Which of 13 crystals of space group I4/mmm that contain nitrogen comes to a density of 5.40 g/cm³, within 0.30 g/cm³, is found by calculating the candidates one after another with PBEsol in VASP 6.6.1.

The mean atomic mass needs no new calculation, since it is known for every candidate. Here it is.

\begin{tabular}{lr}
\hline
candidate & mean atomic mass (u) \\
\hline
Zr3C2N & 51.95 \\
Li2GeN2 & 22.90 \\
HfCr2CN2 & 53.75 \\
ZnHg2N2 & 98.91 \\
MgCd2N2 & 55.43 \\
Sr2HgN2 & 80.77 \\
Hf3C2N & 95.58 \\
HfTi2N3 & 52.71 \\
Y2AlN3 & 41.14 \\
Ti3C2N & 30.27 \\
CaN2 & 22.70 \\
Ti4CN2 & 33.07 \\
Nb3CN2 & 53.12 \\
\hline
\end{tabular}

Among crystals of space group I4/mmm that contain nitrogen, a higher mean atomic mass has mostly gone together with a higher density in earlier results, and the search makes use of this.

1. We start with ZnHg2N2. Its density is 10.73 g/cm³.
2. Too high, so we move to a lower mean atomic mass. The choice is HfCr2CN2, whose mean atomic mass is 53.75 u, and its result is 9.02 g/cm³.
3. The last result lies above the target, which calls for a lower mean atomic mass. The candidate Li2GeN2, at 22.90 u, yields 2.65 g/cm³.
4. Joining the last two results with a straight line points to a mean atomic mass near 36.22 u. The closest remaining candidate is Ti4CN2, at 33.07 u, which yields 5.09 g/cm³.
5. The last result lies below the target, which calls for a higher mean atomic mass. The candidate Y2AlN3, at 41.14 u, yields 5.35 g/cm³.

The target of 5.40 g/cm³ has now been reached closely enough, and this crystal ends the search after five runs.